A target volume per atom among crystals of space group Cmcm

Which of 10 crystals of space group Cmcm has a volume per atom of 20.23 Å³, within 0.30 Å³? The volume per atom is calculated with PBE+U in VASP 6.6.1, one candidate at a time.

Each candidate's mean atomic mass, known beforehand, is given below.

```
candidate	mean atomic mass (u)
InCoF5	38.4
BaLi2V2O7	30.4
VMoO3F2	33.3
MnMoO3F2	33.8
CoWO3F2	47.0
NaMnPbO4	49.9
Cs2CrOF4	51.2
SrMnSi2O7	28.2
K2VF6	27.0
Rb3FePdO4	53.6
```

Earlier results for crystals of space group Cmcm show that those with a higher mean atomic mass mostly have a larger volume per atom. This guides the choice of candidate.

First: NaMnPbO4. Result: 15.75 Å³.

Below the target. Rb3FePdO4 has a higher mean atomic mass, 53.6 u, and gives 20.39 Å³.

A match. Search finished after two runs.